### Matching a required band gap within a set of crystals that contain tin

Calculations with LDA in CP2K 2026.2 are used to find, among 11 crystals that contain tin, one whose band gap equals 1.7 eV within 0.1 eV. One candidate is calculated at a time.

The table below lists, for each candidate, the volume per atom obtained in earlier calculations.

\begin{tabular}{lrr}
\hline
candidate & structure & volume per atom (Å³) \\
\hline
GeSn2N4 & I-42d & 13.0 \\
SnC7 & P-43m & 7.7 \\
SiGe5Sn4 & Imm2 & 25.9 \\
Si4Ge5Sn & I-4m2 & 21.8 \\
Cd2SnTeSe2 & P3m1 & 24.6 \\
Ti2SnPb3O9 & P4mm & 12.6 \\
CdSnP2 & I-42d & 24.4 \\
SnSe2 & rutile & 26.9 \\
GeSn6C & Pm & 26.5 \\
SnF4 & I4/mmm & 12.2 \\
Na2CdSnSe4 & C2/m & 23.1 \\
\hline
\end{tabular}

For crystals that contain tin, earlier results indicate that volume per atom and band gap mostly move in opposite directions. Candidates with a larger volume per atom are therefore expected to have a smaller band gap. GeSn2N4 is taken first. Its band gap comes out as 1.0 eV. Too low, so the search moves to a smaller volume per atom. SnC7, with 7.7 Å³, gives 1.7 eV. The search therefore ends with this crystal, having required two runs in total.